The aim is to find the biaxial strain in the (100) plane at which the density of Zr2Hf3C2N3 (Cm) reaches 10.49 g/cm³, within 0.04 g/cm³. Calculations with PET-OMAD-S in UPET answer this. Only the settings -3, -1.5, 0, +1.5 and +3 % are accessible in the calculations.

A first calculation is made at +1.5 %. It yields 10.72 g/cm³. It is known that stretching a crystal usually lowers its density. With the current value too high, this fixes the side on which the next setting lies. The run at +3 % gave 10.51 g/cm³. The result meets the target of 10.49 g/cm³ within the tolerance. No further run is needed, and the search ends after two runs.